PBEsol calculations in the unnamed code are used to identify, among 12 crystals that contain platinum, a crystal whose Debye temperature equals 220.82 K within 8.00 K. One candidate is calculated at a time. Values of the mean nearest-neighbour distance from earlier calculations are given below for all candidates.

\begin{tabular}{lr}
\hline
candidate & mean nearest-neighbour distance (Å) \\
\hline
PdPtSn8 (C222) & 2.783 \\
ZrPtRuSi2 (I-4m2) & 2.471 \\
Fe2Ni4Pt3 (C2/m) & 2.544 \\
Al6Co3PtRu2 (P4/mmm) & 2.500 \\
Y3ScPt4Bi4 (P-43m) & 2.836 \\
Ti2Co3Pt3 (R-3m) & 2.639 \\
PtIrMo6 (Pm-3) & 2.540 \\
LaGa3Pt (I4mm) & 2.618 \\
YSc3Pt4Bi4 (P-43m) & 2.797 \\
Hf4PdPt3Ge4 (P-43m) & 2.634 \\
Pt2SiGe (P4mm) & 2.482 \\
PtWGe2 (Heusler) & 2.685 \\
\hline
\end{tabular}

The choice of candidates is guided by earlier results for crystals that contain platinum, in which those with a larger mean nearest-neighbour distance mostly show a lower Debye temperature.

PtIrMo6 is calculated first and gives 372.29 K.

As the result is too high, PdPtSn8 is calculated next, its mean nearest-neighbour distance of 2.783 Å being larger. It yields 217.78 K.

This result is within the tolerance, so this crystal was identified as the one sought.